Goal: find which of 11 crystals that contain iodine comes to a minimum direct gap of 0.795 eV, within 0.100 eV. I ran rSCAN in Quantum ESPRESSO, one candidate after another. The crystal structures were relaxed with r2SCAN before these calculations. For each candidate the mean atomic mass is already known and given here.

| candidate | mean atomic mass (u) |
|---|---|
| Na2PtI6 (Fm-3m) | 111.38 |
| KIO3 (R3m) | 42.80 |
| RbIO3 (R3m) | 52.07 |
| KBaI3 (P4/mbm) | 111.43 |
| RbCdI3 (P6_3mc) | 115.72 |
| CsAuI3 (I4/mmm) | 142.12 |
| AgI (zinc blende) | 117.39 |
| KSrI3 (P4/mbm) | 101.48 |
| CuI (zinc blende) | 95.22 |
| Rb2PtI6 (Fm-3m) | 125.27 |
| KIO3 (P1) | 42.80 |

Among crystals that contain iodine, a higher mean atomic mass has mostly gone with a smaller minimum direct gap in earlier results, so I let that guide which candidate to try.

The first candidate is CuI, and its minimum direct gap comes out as 1.662 eV. That is too high, so next is a crystal with a higher mean atomic mass: AgI, with 117.39 u. It gives 1.730 eV. The result for AgI moved away from the target, against the rule of thumb, so mean atomic mass is not all that counts. I continued the search. To bring the value down I chose CsAuI3, with a higher mean atomic mass (142.12 u). It gives 0.776 eV. This crystal fits the target within the tolerance, and I stopped the search after three runs.